For Al4C3 (R-3m), I searched for the biaxial strain in the (0001) plane that gives a Young's modulus of 279 GPa, within 1 GPa. The runs used PBEsol in Quantum ESPRESSO 7.5. At the moment the only settings I can compute are -1, -0.5, 0, +0.5 and +1 %.

At -1 %, the first result is 287 GPa.

Since the first run already used a setting at the end of the range, there was nowhere to go but back. Its value had been too high. I moved to 0 %. That run gives 279 GPa. That is within the tolerance, so the search stops here.